## A search among crystals that contain sulfur for a chosen mean nearest-neighbour distance

The task: among 10 crystals that contain sulfur, find one with a mean nearest-neighbour distance of 2.5116 Å, within 0.0090 Å. Each candidate is calculated in turn with PBE+D3(BJ) in GPAW 26.7.0. Each candidate comes with a known mean atomic mass:

```
candidate           mean atomic mass (u)
Al4SeS3 (P-3m1)                       35
WSnS4 (P-3m1)                         72
Al3Ga5Se6S2 (P3m1)                    60
GaHgS2 (P-6m2)                        84
TiSn2Se5S (P3m1)                      79
ReW2S6 (Cm)                           83
In4Te3S3 (P2/m)                       94
Sb2S3 (C2/m)                          68
ZrPtSe2S2 (P-3m1)                     85
ZrSn3Se5S3 (Pm)                       78
```

Among crystals that contain sulfur, a higher mean atomic mass mostly goes with a larger mean nearest-neighbour distance. Earlier results show this. We use it to pick the next candidate. We start with Al3Ga5Se6S2. The result is 2.4372 Å. The value is below the target. Next is Sb2S3, with a higher mean atomic mass of 68 u. It gives 2.5103 Å. This is within the tolerance. It is the crystal we were looking for.